This search goes through 11 crystals that contain magnesium to find one with a minimum direct gap of 5.9 eV within 0.1 eV. The calculations use mBJ in VASP 6.6.1, one crystal at a time. The geometries were taken from an earlier relaxation with PBE. For all candidates, the mean atomic mass is known in advance. The values are as follows.

```
candidate     structure  mean atomic mass (u)
MgO2               R-3m                  18.8
Mg2TeS            P-4m2                  52.1
Mg2HgO3            Immm                  49.5
MgBeO2             P3m1                  16.3
MgTa2SnO8          Amm2                  52.7
Mg2ZrGeO6            R3                  30.8
Mg2TiGeO6            R3                  26.5
CsRbMg2I6         P-6m2                 102.8
Mg4Zr2SiSnN8         P1                  33.7
MgZnTe2            Cmmm                  86.2
MgSiN2           Pna2_1                  20.1
```

For crystals that contain magnesium, previous results indicate that the minimum direct gap is mostly smaller where the mean atomic mass is higher. This trend is used to choose candidates.

A first calculation, for Mg2HgO3, yields 2.4 eV.

Since the value is too low, the next candidate is MgO2, with a lower mean atomic mass of 18.8 u. Its result is 4.8 eV.

This is too low, so a crystal with a lower mean atomic mass is next: MgBeO2, whose mean atomic mass is 16.3 u. It gives 5.9 eV.

This is the crystal that was looked for, so the search ends here.